Which of these 9 crystals that contain carbon comes to an elastic constant C12 of 74.11 GPa within 2.00 GPa? Candidates are taken one at a time, with PET-MAD-S 1.6 calculations in UPET.

For each candidate, the volume per atom from previous calculations is listed below.

| candidate | structure | volume per atom (Å³) |
|---|---|---|
| Hf2GaC | R-3m | 16.2 |
| HfSi2SnC2 | P3m1 | 15.0 |
| Lu6ZnGeC2 | P4/mmm | 20.2 |
| HgCN2 | R-3m | 14.0 |
| ScVC2 | R-3m | 10.5 |
| Zr4Al2CN | P-3m1 | 16.9 |
| NbAlC | R3m | 12.7 |
| Zr4CN3 | Pm-3m | 12.4 |
| TiSi2C3 | P6_3mc | 11.2 |

Among crystals that contain carbon, a larger volume per atom has mostly gone with a lower elastic constant C12 in earlier results. The search uses this as a guide.

The first candidate is Zr4Al2CN, and its elastic constant C12 comes out as 57.12 GPa.

As the result is below the target, the next candidate should have a smaller volume per atom. HfSi2SnC2, at 15.0 Å³, comes out at 133.05 GPa.

By a linear estimate the target sits at a volume per atom of about 16.5 Å³, so the next candidate is Hf2GaC, with 16.2 Å³, the nearest of those left. Result: 65.46 GPa.

No match found over three runs. The search rule, taken with the results to date, points to a volume per atom between 15.0 Å³ and 16.2 Å³ for the crystal we are after. None of the candidates not yet tried lies in that interval. The closest was Hf2GaC, at 65.46 GPa.